Selection of a candidate from films with (100) faces on the basis of ionisation energy

Which of 15 films with (100) faces has an ionisation energy of 4.46 eV within 0.10 eV? To answer this, candidates were calculated one after another using RPBE as implemented in VASP 6.6.1. The atomic positions and cell parameters used were those obtained from a previous PBEsol relaxation. The following table lists, for each candidate, the band gap established in earlier calculations.

| candidate | crystal structure | film | band gap (eV) |
|---|---|---|---|
| Si5Ge(100) | I-4m2 | 7.8 Å, H-capped | 1.243 |
| YScO3(100) | C2/m | 17.5 Å | 3.854 |
| GaInO3(100) | C2/m | 12.7 Å | 1.973 |
| Al5As2P3(100) | Imm2 | 7.9 Å | 1.349 |
| NbGaO4(100) | C2/m | 17.9 Å | 3.352 |
| Al3Ga2Sb5(100) | C2 | 19.4 Å | 0.559 |
| Nb2O5(100) | Pmmn | 9.5 Å | 2.065 |
| SiGeSn(100) | Ima2 | 6.2 Å, H-capped | 1.283 |
| Zn2HgSe3(100) | Imm2 | 8.2 Å | 1.421 |
| ZnCdF4(100) | Cmmm | 13.9 Å | 2.752 |
| BaIF(100) | P4/nmm | 6.9 Å | 3.116 |
| In2TeS(100) | Pmn2_1 | 8.4 Å | 0.872 |
| TiO2(100) | P4_2/mnm | 11.5 Å | 2.089 |
| CdHgS2(100) | Pmn2_1 | 8.3 Å | 1.508 |
| HfO2(100) | Pca2_1 | 10.4 Å | 4.229 |

Previous results for films with (100) faces show a general tendency for the ionisation energy to be higher when the band gap is larger, and candidates were chosen with this in mind.

The first candidate is ZnCdF4(100), for which the ionisation energy comes out at 8.21 eV.

Since the result is too high, a candidate with a smaller band gap was selected, namely Al3Ga2Sb5(100) (0.559 eV), which gives 4.48 eV.

This crystal meets the requirement, and no further candidates were examined.